Calculations with PBEsol in VASP 6.6.1 were made to find at which volume per atom the pressure of P (bcc) would come to -13.7 GPa, with a tolerance of 3.0 GPa. Only the settings 6.115, 6.156, 10.397, 12.048, 13.143, 13.68, 13.691, 14.786 and 16.749 Å³ were open to calculation.

The value obtained in the first run, at 12.048 Å³, was 18.0 GPa. The current result was too high. As a smaller volume means a higher pressure, the setting was moved to 13.691 Å³, where the value came out at 0.0 GPa. A straight line through the two most recent runs met the target at roughly 14.942 Å³. Since 14.786 Å³ was the nearest available setting, it was taken next. It gave -7.2 GPa. By a linear estimate through the last two points, the target lay at about 15.775 Å³. At 16.749 Å³, the nearest setting that could be used, the result was -15.4 GPa. This result met the target of -13.7 GPa within the tolerance, which ended the search after four runs.